This section looks for the share of Te replaced by Se that brings the lattice parameter c of Sb2Te3 (R-3m) to 9.7590 Å within 0.0300 Å. Each run is a rev-vdW-DF2 calculation in VASP. Calculations are limited to this set: 0, 33.3, 66.7, 83.3 and 100 %.

Starting at 33.3 %, we obtain 10.3297 Å. Since the value is too high and one run gives no direction, we try 66.7 % next, which gives 10.0101 Å. A straight line through the last two runs reaches the target at about 93 %. The nearest setting available is 100 %, which gives 9.7590 Å. That is close enough to 9.7590 Å, and the search ends after three runs.